The search covers 9 films that contain nitrogen, looking for a minimum direct gap of 1.898 eV within 0.030 eV, and each candidate is calculated individually with PBE in CP2K.

From earlier calculations, the mean nearest-neighbour distance of each candidate is already known:

```
candidate       crystal structure                     film  mean nearest-neighbour distance (Å)
Ga2AsN(11-20)                 R3m                    5.4 Å                                 2.07
GaIn2N3(110)                    –  11 Å, Ga at the surface                                 2.06
Sc2GaN3(010)                 Immm                    4.5 Å                                 2.14
SrSiN2(010)                P2_1/c                    3.6 Å                                 1.86
NbNO(100)                  I4_1md                    7.8 Å                                 1.92
AlGaAsN(11-20)               P3m1                    5.3 Å                                 2.04
AlN(10-10)               P6_3/mmc                   14.3 Å                                 1.90
InN(10-10)               wurtzite                    6.1 Å                                 2.10
Sc2AlN3(001)                 Immm                   13.7 Å                                 2.11
```

In earlier results for films that contain nitrogen, those with a larger mean nearest-neighbour distance have mostly had a smaller minimum direct gap, and this guides the choice here. The search begins with Ga2AsN(11-20), for which the minimum direct gap is 0.674 eV. The result is too low, so a crystal whose mean nearest-neighbour distance is smaller comes next. That is AlN(10-10) (1.90 Å), which gives 1.893 eV. That matches the target of 1.898 eV, and the search ends after two runs.